## Screening films with (110) faces for a target electron affinity

To find which of 8 films with (110) faces has an electron affinity of 2.27 eV within 0.04 eV, I calculated the electron affinity for one candidate at a time with r2SCAN+rVV10 in VASP. Before these calculations, the structures had been relaxed with a different method, LDA.

Previous calculations have already provided the band gap of all candidates, as shown here:

| candidate | crystal structure | film | band gap (eV) |
|---|---|---|---|
| Pb2SeS(110) | P4/mmm | 11.9 Å | 1.254 |
| In2SbAs(110) | – | 9 Å, As at the surface | 0.932 |
| TiO2(110) | I4_1/amd | 6.6 Å | 2.642 |
| In2SbP(110) | – | 9 Å, P at the surface | 0.790 |
| InSb(110) | – | 9 Å, Sb at the surface | 0.935 |
| InAs(110) | zinc blende | 10.7 Å | 1.028 |
| K2Se3(110) | Cmc2_1 | 17.9 Å | 1.080 |
| MgO(110) | zinc blende | 9.6 Å | 3.536 |

What helps in picking candidates is that, for films with (110) faces, earlier results mostly pair a larger band gap with a smaller electron affinity. For Pb2SeS(110), the first one tried, the electron affinity is 3.18 eV. Too high. A larger band gap should help, so TiO2(110) is next, with a band gap of 2.642 eV, and it gives 4.12 eV. The result for TiO2(110) moved away from the target. The band gap is a guide here, not the whole story. To bring the value down, the next candidate needs a larger band gap. That is MgO(110), with 3.536 eV, which gives 2.28 eV. So this crystal is the one, found after three runs.